This part asks at which pressure the minimum direct gap of PbO (Pbcm) comes to 1.974 eV, with a tolerance of 0.010 eV. To answer this, calculations were run with LDA in SIESTA 5.4.2. The crystal structures used here had been relaxed beforehand with a different method, r2SCAN+rVV10. Calculations can only be carried out at the following settings: 0, 1, 2, 3 and 4 GPa.

Starting at 0 GPa, the calculated value is 2.200 eV.

Since the first result was too high and it came from the setting at the very end of the range, the search had to move in the only direction left. This led to 2 GPa, which gave 2.034 eV.

Drawing a straight line through the last two results puts the target at about 2.7 GPa. The closest available setting is 3 GPa, and there the value is 1.974 eV.

This result is close enough to the target of 1.974 eV, and the search stops after three runs.

The following table gathers every run from this section, listed in the order they were made.

\begin{tabular}{lr}
\hline
pressure (GPa) & minimum direct gap (eV) \\
\hline
0 & 2.200 \\
2 & 2.034 \\
3 & 1.974 \\
\hline
\end{tabular}